# Finding the pressure at which Hf2Ti2VN5 (I4/mmm) reaches a given lattice parameter c

At which pressure does the lattice parameter c of Hf2Ti2VN5 (I4/mmm) come to 21.5313 Å, to within 0.0200 Å? We answer this question with PBEsol calculations in VASP 6.6.1. Only the settings 0, 4, 8 and 16 GPa may be used for runs. Intermediate values are not accessible.

Starting at 4 GPa, we obtain 21.4311 Å. We know from physics that pressure usually shortens the lattice parameters. With the present value too low, the appropriate next setting is 0 GPa, and the calculation there gives 21.5354 Å. The result is within the tolerance, so the target of 21.5313 Å is met and no further runs are needed. For reference, interpolation between the runs gives about 0.16 GPa as the setting for exactly 21.5313 Å.